Which of 9 crystals of space group R3 that contain nitrogen has a bulk modulus of 179.0 GPa, within 2.0 GPa? Candidates were calculated one after another with SevenNet-l3i5 in SevenNet.

For each candidate, the table below lists the mean nearest-neighbour distance from earlier calculations.

| candidate | mean nearest-neighbour distance (Å) |
|---|---|
| GaIn5N6 | 2.092 |
| Zr3Si3N8 | 1.825 |
| Si3Ge3N8 | 1.775 |
| Hf3Si3N8 | 1.815 |
| ScAl5N6 | 1.914 |
| ScIn5N6 | 2.158 |
| Si3Pb3N8 | 1.851 |
| Sc2AlN3 | 1.986 |
| Al5GaN6 | 1.905 |

The choice of the next candidate was based on earlier results for crystals of space group R3 that contain nitrogen, in which a larger mean nearest-neighbour distance mostly accompanies a lower bulk modulus. For Al5GaN6, the first candidate, the calculated bulk modulus is 191.6 GPa. With the value above the target, we turned to Sc2AlN3, whose mean nearest-neighbour distance is larger at 1.986 Å, giving 154.3 GPa. Assuming a linear relation between the last two points, the target corresponds to a mean nearest-neighbour distance of roughly 1.932 Å. Among the candidates left, ScAl5N6 is closest at 1.914 Å, and it yields 180.2 GPa. No other candidates were needed, because this crystal meets the target of 179.0 GPa within the tolerance.